### Target mean nearest-neighbour distance of MgCl2 (single layer): scan over biaxial strain in its plane

The question was at which biaxial strain in its plane the mean nearest-neighbour distance of MgCl2 (single layer) would come to 2.5137 Å, with a tolerance of 0.0008 Å. Calculations with PET-MAD-S 1.6 in UPET were used to answer it. Runs could be carried out only at -0.5, 0, +0.5 and +1 %.

The first run, at 0 %, gave 2.5080 Å.

So far the value had been too low. It is established that stretching a crystal usually moves its atoms apart, so +0.5 % was chosen for the next run, and it gave 2.5132 Å. This was close enough to the target, and we stopped the search at that point.